### Setting the density of states near the Fermi level of Ru (hcp) through adjustment of the thickness of a film with (10-10) faces

This section determines, by PBEsol calculations in FLEUR, the thickness of a film with (10-10) faces that brings the density of states near the Fermi level of Ru (hcp) to 1.48 states/eV per atom with a tolerance of 0.02 states/eV per atom. Each structure had already been relaxed with PBE, and these calculations were performed on the resulting geometries. It should be borne in mind that the workflow permits runs at 4.7, 7.1, 9.4 and 11.8 Å alone.

The search begins at 11.8 Å, where the value is 1.20 states/eV per atom.
Next is 7.1 Å, which gives 1.47 states/eV per atom. It was chosen because the first run, at an extreme of the range, gave a value below the target, so only one side of the range was left to search.
With 1.47 states/eV per atom at 7.1 Å, the target of 1.48 states/eV per atom is met. The search is complete after two runs.